# Matching the band gap to a target across crystals that contain silver

Among 10 crystals that contain silver, which reaches a band gap of 2.114 eV to within 0.030 eV? VASP calculations with G0W0@HSE06, one candidate at a time, will tell. Geometries come from an earlier relaxation with HSE06.

The table gives the known mean atomic mass of every candidate.

| candidate | structure | mean atomic mass (u) |
|---|---|---|
| In2Ag2TeSe3 | C2 | 101.2 |
| AgInTe2 | I-42d | 119.5 |
| AlCdAgTe3 | Cm | 105.0 |
| CaAg2S2 | P-3m1 | 64.0 |
| GaInAg2TeSe3 | P1 | 95.6 |
| Cd2Ag4GeSnS8 | Pm | 69.0 |
| CdAg2SnS4 | Pmn2_1 | 71.9 |
| InAgSe2 | I-42d | 95.2 |
| CdAg2SnTe3S | Cc | 107.7 |
| Ga2Ag2TeSe3 | C2 | 90.0 |

In earlier results for crystals that contain silver, mean atomic masses and band gaps mostly move in opposite directions: a higher mean atomic mass, a smaller band gap. The selection follows this trend.

The first candidate is In2Ag2TeSe3, with a band gap of 0.988 eV.

Below the target. Next is CaAg2S2, whose mean atomic mass is lower at 64.0 u, with a result of 2.111 eV.

This crystal matches the target value 2.114 eV, so the search stops after two runs.